The workflow varies the biaxial strain in the (0001) plane for TiRuO3 (R3c). It stops when the calculated volume per atom is within 0.01 Å³ of 10.27 Å³. All runs use r2SCAN in VASP. Only the settings -3, -2, -1 and 0 % are available for runs.

The search starts at -2 %. The result is 10.11 Å³. The value so far is too low. Since stretching a crystal usually gives it more volume, the next setting is taken from the side this points to. That setting is -1 %. It gives 10.20 Å³. Fitting a straight line to the last two runs gives an estimate of -0.2 %. The run is made at 0 %, the nearest available setting. The result is 10.27 Å³. This meets the tolerance. The workflow ends the search.